Finding a given minimum direct gap among crystals of four elements

Goal: a minimum direct gap of 2.4 eV, within 0.1 eV, among 11 crystals of four elements. Method r2SCAN, program unnamed, one crystal per run. Candidates with their formation energy, as calculated before:

| candidate | structure | formation energy (eV/atom) |
|---|---|---|
| Ti2Pt2SiGe | P-4m2 | -1.0224 |
| ScAl3Ga2N6 | C2/m | -1.1024 |
| Zn2CdHgSe4 | R3m | -0.6460 |
| BaHfAl2O6 | R32 | -3.1380 |
| In2Cu2SeS3 | C2 | -0.6317 |
| Mg2SiSnO6 | R3 | -2.5983 |
| Ba2SrTi3O9 | Pmm2 | -3.4243 |
| NaLaTa2O7 | I-4m2 | -3.1794 |
| SiGe2SnO8 | Pmmm | -1.9622 |
| Pb5Te2Se2S | R3m | -0.6021 |
| YSc3InN5 | Imm2 | -1.6497 |

Previous results for crystals of four elements: higher formation energy, mostly smaller minimum direct gap. Used to order the candidates. Run 1, Ti2Pt2SiGe: minimum direct gap 1.1 eV. Below target, so lower formation energy next: SiGe2SnO8, formation energy -1.9622 eV/atom, gives 2.5 eV. That meets the target of 2.4 eV, so this crystal is the one looked for. Stopped after two runs.